# The mean nearest-neighbour distance of crystals that contain yttrium: picking a crystal that meets a target

Our goal is a crystal with a mean nearest-neighbour distance of 2.1536 Å, allowing 0.0300 Å either way. There are 9 crystals that contain yttrium to choose from, and each calculation, done with PET-OMat-S in UPET, covers one of them. The candidates and their known mean atomic mass are as follows.

```
candidate,mean atomic mass (u)
Y3ZnTlAs3P (R3m),88.02
YBr3 (ReO3 type),82.15
YScIn2N4 (P3m1),52.44
LaYAl2O6 (P4/mmm),37.78
Y2AlGaP4 (Cm),49.80
Y2TaNbO8 (Immm),48.30
YScAl2N4 (P2/m),30.48
Y4Sc2GaInN8 (Pm),46.38
Y2MoGeS8 (I-4m2),50.24
```

To choose the next candidate, we use a trend from earlier results for crystals that contain yttrium: where the mean atomic mass is higher, the mean nearest-neighbour distance is mostly larger too.

1. Starting with Y3ZnTlAs3P, we get 2.6802 Å.
2. Too high a result points to a lower mean atomic mass, and Y2MoGeS8, at 50.24 u, is calculated next, yielding 2.3149 Å.
3. Drawing a straight line through the last two points, we expect the target near a mean atomic mass of 33.56 u. The closest candidate left is YScAl2N4, at 30.48 u. Its result is 2.1566 Å.

This crystal fits the target, and the search is done.